Adjusting the mean nearest-neighbour distance of HfWN2 (P-6) by varying the biaxial strain in the (0001) plane

A search was made for the biaxial strain in the (0001) plane at which the mean nearest-neighbour distance of HfWN2 (P-6) equals 2.110 Å to within 0.001 Å, using r2SCAN as implemented in VASP. Calculations are available only at 0, +0.75, +1.5 and +2.25 %, so the search is confined to these settings.

At 0 %, the initial run yields 2.091 Å.

It is known that stretching a crystal usually moves its atoms apart. As the result so far was too low, the search continued with +0.75 %, yielding 2.100 Å.

A linear estimate based on the two most recent runs places the target near +1.58 %, so the next calculation is made at +1.5 %, the closest available setting. It yields 2.110 Å.

That result falls within the tolerance, which brought the search to an end.